### Selecting among crystals that contain ruthenium a crystal with a prescribed elastic constant C11

Using PET-MAD-S 1.6 in UPET, the elastic constant C11 is calculated for one candidate after another, in order to find which of 12 crystals that contain ruthenium reaches 309.5 GPa within 7.0 GPa.

The values of volume per atom from earlier calculations are collected in the following table.

| candidate | structure | volume per atom (Å³) |
|---|---|---|
| ScRu | CsCl type | 16.3 |
| HfRuC | P-62m | 12.4 |
| TiNbRu2 | P4/mmm | 15.4 |
| ThRu3B2 | P6/mmm | 13.5 |
| LaPdRuSn2 | I-4m2 | 22.5 |
| TiCuRu2 | P4/mmm | 13.7 |
| LaRu3B2 | P6/mmm | 13.6 |
| ZrRu | CsCl type | 17.5 |
| TaRuCN | P4/mmm | 10.4 |
| Al2CoRu | Heusler | 12.3 |
| Ru3WN4 | P-3m1 | 10.2 |
| AlRuN2 | R-3m | 9.0 |

The choice is guided by earlier results for crystals that contain ruthenium: where the volume per atom is larger, the elastic constant C11 mostly takes a smaller value.

1. For ScRu, the first candidate, the calculation gives 235.4 GPa.
2. To raise the result, the search moves to a smaller volume per atom: LaRu3B2, with 13.6 Å³, gives 311.3 GPa.

The search is thus complete: this crystal meets the requirement within the tolerance.